### A search through crystals that contain fluorine for a wanted minimum direct gap

To find the crystal among 12 crystals that contain fluorine whose minimum direct gap is 5.481 eV, within 0.100 eV, the candidates were calculated one by one with Quantum ESPRESSO at the PBEsol level.

From earlier calculations, the formation energy is available for every candidate, as shown in the following table.

```
candidate            formation energy (eV/atom)
NaLiMg2F6 (Amm2)                         -3.216
CsRb2ScF6 (I4/m)                         -3.287
CsRbClF (P4/mmm)                         -2.243
BaScGeF (P4/nmm)                         -1.868
ZrNF (half-Heusler)                      -2.417
CdF2 (rutile)                            -2.134
NbGaF6 (R-3)                             -2.762
LiLaF4 (P-6m2)                           -3.504
ScHF2 (P4/mmm)                           -2.747
CaF2 (P4/mmm)                            -3.728
RbSrCO3F (P-6m2)                         -2.496
KNbF6 (P4_2/mcm)                         -3.226
```

The choice of candidates was guided by earlier results for crystals that contain fluorine, which show that those with a higher formation energy mostly have a smaller minimum direct gap.

Starting with ZrNF, the minimum direct gap comes out as 3.761 eV. This is too low, so the next candidate should have a lower formation energy: NbGaF6, with a formation energy of -2.762 eV/atom, which gives 3.212 eV. This does not fit the rule of thumb, since the result for NbGaF6 is further from the target, which means that more than the formation energy is involved, and the search continues. Since the result is too low, I chose a crystal with a lower formation energy next, namely LiLaF4 (-3.504 eV/atom), and it gives 5.415 eV. This value is sufficiently close to the target, so this crystal is the one the search was aiming for.